## Finding the pressure at which W (bcc) reaches a target mean nearest-neighbour distance

We look for the pressure that brings the mean nearest-neighbour distance of W (bcc) to 2.7543 Å (tolerance 0.0010 Å), using RPBE in SIESTA 5.4.2. Runs are possible only at 0, 3, 6 and 9 GPa.

A run at 0 GPa opens the search with 2.7727 Å.

The current result is too high. It is known that pressure usually brings the atoms closer together. This points to 6 GPa, which gives 2.7550 Å. That is within the tolerance. The search ends after two runs.